### Density of Zr2Hf5N7 (C2/m) as a function of pressure

For Zr2Hf5N7 (C2/m), we look for the pressure that brings the density to 11.79 g/cm³, to within 0.02 g/cm³, using PBE calculations in VASP. Runs can be done only at 0, 3, 6 and 9 GPa, and at no other settings.

At 3 GPa, the first result is 11.92 g/cm³.

So far the result is too high, and pressure raises the density. That points to 0 GPa, and the run there gives 11.79 g/cm³. So the answer is 0 GPa, with a result of 11.79 g/cm³. It took two runs to get there.